For LiLaZn4Ge4 (P4mm), which strain along [110] under uniaxial stress gives a uniaxial stress of 2.171 GPa, within 0.200 GPa? I find out by running PBEsol calculations in GPAW. I can only run the calculations at -3, -1.5, +1.5 and +3 %, so the answer must be picked from these settings.

I begin with +1.5 %, which yields 0.852 GPa.

The value so far is too low. Since more stretching needs more tensile stress, I know which side to search on, and I try +3 % next. It gives 2.170 GPa.

This meets the target of 2.171 GPa within the tolerance, and the search stops.